# Finding the pressure that gives TaVWN3 (Amm2) a chosen density

The question is at which pressure the density of TaVWN3 (Amm2) reaches 12.89 g/cm³, within 0.01 g/cm³. Calculations with r2SCAN in VASP answer it. The available runs are limited to 0, 1.5, 3 and 6 GPa.

A first run is made at 0 GPa. The result is 12.78 g/cm³. So far the value is too low. It is known that pressure raises the density. The search therefore moves to 1.5 GPa, which gives 12.83 g/cm³.

By a linear estimate from the last two runs, the target lies at about 3.3 GPa. The next run is at 3 GPa, the closest setting. It gives 12.88 g/cm³. That is within the tolerance, so no further run is needed.